KNbO3 (cubic perovskite): finding the strain along [111] under uniaxial stress that gives the wanted minimum direct gap

For KNbO3 (cubic perovskite), which strain along [111] under uniaxial stress gives a minimum direct gap of 2.10 eV? A result within 0.01 eV counts. We find out with PBE in GPAW. Keep the available settings in mind. They are -2.4, -1.6, -0.8 and 0 %, and nothing in between.

The first try is at 0 %, and it gives 2.17 eV.

The first run sat at one end of the settings, and the value was too high. There is nowhere to go but the other way. So the next run uses −1.6 %, which gives 2.10 eV.

This is close enough to the target of 2.10 eV, and we stop after two runs.